**Which of the crystals of space group Imm2 that contain phosphorus has the wanted shear modulus**

Among 10 crystals of space group Imm2 that contain phosphorus, I searched for a shear modulus of 21.6 GPa within 0.6 GPa, running PET-OMAD-S+D3(BJ) in UPET for one candidate at a time. Known formation energies from earlier calculations, per candidate:

| candidate | formation energy (eV/atom) |
|---|---|
| Al5As2P3 | −0.447 |
| AlGaInP3 | −0.332 |
| Al4GaP5 | −0.483 |
| Al3AsP2 | −0.459 |
| In5As2P3 | −0.140 |
| In3SbAsP | −0.065 |
| Ga5As2P3 | −0.330 |
| Al3In2P5 | −0.359 |
| In3AsP2 | −0.143 |
| Al6GaAs6P | −0.363 |

Previous results for crystals of space group Imm2 that contain phosphorus say that a higher formation energy mostly means a lower shear modulus, at least within this group. The search relies on that.

Starting with Al3In2P5, the shear modulus comes out as 36.5 GPa. The result is too high. In5As2P3, whose formation energy is −0.140 eV/atom and so higher, gives 28.7 GPa. Above target, so the next candidate has a higher formation energy: In3SbAsP at −0.065 eV/atom. It gives 21.9 GPa. In3SbAsP meets the target with 21.9 GPa, after three runs.